For LiGaS2 (R3m), the share of S replaced by Se is to be found at which the volume per atom equals 19.718 Å³ within 0.200 Å³. Runs are made with PET-OMAD-S in UPET 0.3.1. Calculations are available only at the settings 0, 25, 50, 75 and 100 %.

A first calculation is made at 100 %, with the result 22.914 Å³.

At the outermost setting used in the first run, the value came out too high, which leaves only the settings on one side. Of these, 75 % is taken next and gives 22.013 Å³.

A linear estimate from the last two results places the target near 11 %. The closest setting available is 0 %, which yields 19.637 Å³.

With this result inside the tolerance, the search is complete after three runs.